## Search over shear strain between [11-20] and [0001] for a set mean nearest-neighbour distance in Ti3SiC2 (P6_3/mmc)

At what shear strain between [11-20] and [0001] does the mean nearest-neighbour distance of Ti3SiC2 (P6_3/mmc) reach 2.2142 Å, within 0.0008 Å? Calculations with CHGNet 0.3.0 in the chgnet package answer this. Calculations can be run at 0, +0.75, +1.5 and +2.25 % and at no other settings.

First run: 2.2093 Å at +0.75 %.

The result is too low. With only one point, the direction is unknown. A second run at +1.5 % gives 2.2038 Å.

The last two points, joined by a straight line, meet the target at about +0.08 %. The closest setting on offer is 0 %. There the value is 2.2143 Å.

The result meets the target within the tolerance. No further runs are needed.